# Search among crystals of space group Pm-3m for a specified Young's modulus

The question is which of 11 crystals of space group Pm-3m has a Young's modulus of 104.46 GPa, within 9.00 GPa. Candidates were calculated one after another with PET-MAD-S 1.6 using UPET.

The following table gives the mean nearest-neighbour distance of the candidates, taken from earlier calculations.

```
candidate  mean nearest-neighbour distance (Å)
LuY3N4                                    2.43
CdPb3S4                                   2.94
NbW3C4                                    2.19
Te                                        3.19
Sn3PbSe4                                  3.04
Ge4Te3S                                   2.93
Sc3CdC                                    2.45
SrCd3F8                                   2.36
CaSn3Se4                                  3.01
La3TlC                                    2.82
Mg3GaC                                    2.37
```

Earlier results for crystals of space group Pm-3m show that those with a larger mean nearest-neighbour distance mostly have a lower Young's modulus. This relation was used to guide the choice of candidates.

First, CdPb3S4 was calculated, yielding a Young's modulus of 75.97 GPa. As the value fell short of the target, La3TlC, whose mean nearest-neighbour distance is smaller at 2.82 Å, was calculated next and gave 102.62 GPa. This crystal is thus the one that was looked for, and no further candidates were calculated.